Matching a target density in AlCo (CsCl type) by varying the strain along [111] under uniaxial stress

The question here is at which strain along [111] under uniaxial stress the density of AlCo (CsCl type) reaches 6.111 g/cm³, within 0.009 g/cm³. We answer it with PBE calculations in SIESTA. The calculations are restricted to the following settings: 0, +1.5, +3 and +4.5 %.

Starting at +3 %, we obtain 5.997 g/cm³. Because stretching a crystal usually lowers its density, a result that is too low tells us which side of the range to try next. We therefore choose 0 % and obtain 6.117 g/cm³. Since this matches the target of 6.111 g/cm³ within the tolerance, no further runs are needed.